# Hf3CrC2N2 (P4mm): reaching a target volume per atom by varying the biaxial strain in the (001) plane

The question here is at which biaxial strain in the (001) plane the volume per atom of Hf3CrC2N2 (P4mm) reaches 11.53 Å³, within 0.02 Å³. Calculations with PBE in VASP answer it. One thing to be aware of is that the setting cannot be varied freely. Runs are possible at -1, -0.5, 0, +0.5 and +1 % and at no other values.

The first run, at 0 %, gives 11.62 Å³. The current result is too high, and stretching a crystal usually gives it more volume. Putting those two together, the next setting to try was -1 %. It gave 11.43 Å³. Drawing a straight line through the last two results puts the target at roughly -0.47 %. The closest setting I could use is -0.5 %, and it gives 11.53 Å³. That is within the tolerance, so the search stops here.

The table below collects all of these runs, in the sequence in which they were carried out.

| strain (%) | volume per atom (Å³) |
|---|---|
| 0 | 11.62 |
| -1 | 11.43 |
| -0.5 | 11.53 |